Among 11 crystals of two elements, one with a transverse speed of sound of 1.092 km/s, within 0.080 km/s, was sought. Each candidate was calculated in turn with MACE-MPA-0 in MACE. Known values of the mean atomic mass for the candidates were as follows:

```
candidate	mean atomic mass (u)
RuO2 (Pa-3)	44
CrIr (P4/mmm)	122
Ni5Pd (P-3m1)	67
Re3Mo (Pmm2)	164
CoCu (R-3m)	61
CuAu7 (Fm-3m)	180
Pd8Mo (I4/mmm)	105
NiPt7 (P2/m)	178
Ni3Pt5 (Cmm2)	144
SnO2 (rutile)	50
ZnSe (zinc blende)	72
```

Among crystals of two elements, earlier results had shown that the transverse speed of sound was mostly lower where the mean atomic mass was higher. The candidates were picked with this in mind. The search began with SnO2, which gave 3.564 km/s. The result was too high. Next came CuAu7, with a higher mean atomic mass of 180 u, which gave 1.139 km/s. Its result matched 1.092 km/s within the tolerance, which made it the crystal looked for.